I searched 13 crystals of space group R-3m that contain palladium for one with a mean nearest-neighbour distance of 2.55 Å, allowing 0.03 Å either way. The mean nearest-neighbour distance of each candidate came from a separate PBE calculation in the unnamed code. The table below gives the mean atomic mass of each candidate, which was known in advance.

```
candidate   mean atomic mass (u)
ScZn2AuPd4                 99.80
Fe4Pd3                     77.52
PdPt                      150.75
Ni4Pd                      68.24
Li2Pd3SN8                  34.09
AlPd3Pb2                  126.77
FePd4                      96.30
HfZn2AuPd4                116.49
AgAuPdSn                  132.49
Li2Pd3SeO8                 38.58
Au3Pd3Sn2                 143.45
CuPdGe4                    76.75
FePd                       81.13
```

Among crystals of space group R-3m that contain palladium, a higher mean atomic mass has mostly gone with a larger mean nearest-neighbour distance in earlier results. I used that to guide the choice.

For the first run I took AgAuPdSn, and the result is 2.86 Å.

The result is above the target. I therefore moved to a crystal with a lower mean atomic mass, namely FePd4 (96.30 u), which gives 2.68 Å.

A straight line through the last two results puts the target at a mean atomic mass of about 70.16 u. Of the crystals left, Ni4Pd comes nearest (68.24 u), and it gives 2.49 Å.

Drawing a straight line through the last two points, the target should lie near a mean atomic mass of 77.10 u. The closest remaining candidate is CuPdGe4 at 76.75 u, which gives 2.57 Å.

This crystal is the answer, since its result is within the tolerance of the target.